At which pressure does the band gap of PbTe (rock salt) reach 0.909 eV, within 0.006 eV? This section answers the question with HSE06@PBE calculations in GPAW 26.7.0. Note the two steps: the structures were relaxed with PBEsol, and the properties were calculated afterwards with a different method. Calculations are available at 0, 0.5, 1, 1.5 and 2 GPa and at no other settings.

We start at 0 GPa. This gives 0.996 eV. The first run was made at an extreme setting, and the result was above the target. This leaves settings on one side only. We therefore try 1 GPa next and obtain 0.938 eV. If we draw a straight line through the last two results, it meets the target at roughly 1.50 GPa. We use the closest setting, 1.5 GPa, and obtain 0.911 eV. With this result close enough to 0.909 eV, the search ends after three runs.